### Setting the band gap of CsO (Immm) by biaxial strain in the (001) plane

At which biaxial strain in the (001) plane does the band gap of CsO (Immm) reach 2.035 eV, within 0.007 eV? Calculations with r2SCAN in VASP 6.6.1 are used to find out. For this, the options are -1.2, 0, +1.2 and +2.4 %, with nothing outside that list.

The first run, at 0 %, gives 2.135 eV. Since the result is above the target and one run cannot show the way, the next run is at +2.4 %. It comes out at 2.038 eV. That falls within tolerance, which finishes the search in two runs.